This search identifies, among 13 films that contain fluorine, a crystal whose ionisation energy equals 6.8 eV within 0.2 eV, calculating one candidate at a time (r2SCAN, VASP).

From earlier calculations, the candidates have the following band gaps:

\begin{tabular}{lrrr}
\hline
candidate & crystal structure & film & band gap (eV) \\
\hline
RbSbF6(11-20) & R-3 & 15.5 Å & 6.1 \\
BaCdAsF(100) & P4/nmm & 6.6 Å & 0.9 \\
Li2TiF6(001) & P4\_2/mnm & 18.1 Å & 5.1 \\
CsKF2(110) & P4/mmm & 11.4 Å & 5.2 \\
Na2CuF4(010) & P2\_1/c & 9.2 Å & 1.8 \\
BaCdSbF(100) & P4/nmm & 6.8 Å & 0.6 \\
Cs2PtF6(110) & Fm-3m & 6.3 Å & 3.3 \\
Cs2SiF6(110) & Fm-3m & 9.4 Å & 7.4 \\
K2SiF6(110) & Fm-3m & 5.7 Å & 7.9 \\
NaBiF4(11-20) & R-3m & 8.0 Å & 4.8 \\
CaZnBiF(100) & P4/nmm & 8.4 Å & 0.4 \\
SrF2(111) & fluorite & 16.6 Å & 7.2 \\
Li2VO2F(110) & C2/m & 7.9 Å & 0.6 \\
\hline
\end{tabular}

Among films that contain fluorine, a larger band gap has mostly gone with a higher ionisation energy in earlier results, and this guides the search.

For Li2TiF6(001), the first candidate, the ionisation energy is 8.8 eV. The result exceeds the target. Next is Cs2PtF6(110), with a smaller band gap of 3.3 eV, which yields 6.9 eV. With this result, the crystal matching 6.8 eV is found.